### What biaxial strain in the (001) plane gives Ti2NbMo3 (Cmmm) the strain normal to the plane we want?

We want the biaxial strain in the (001) plane at which Ti2NbMo3 (Cmmm) has a strain normal to the plane of 2.54 %, to within 0.30 %, and we find it with MACE-MPA-0 calculations in MACE 0.3.16. The possible settings are -2.4, -1.2, +1.2 and +2.4 %. Runs at other values are not an option.

A first calculation at +1.2 % yields -1.24 %. The value so far is too low. Since a crystal that is stretched in a plane usually gets thinner across it, the next setting to try is -2.4 %, which gives 2.62 %. That is close enough, and the search ends. Interpolated between the runs, the precise point for 2.54 % lies near -2.33 %.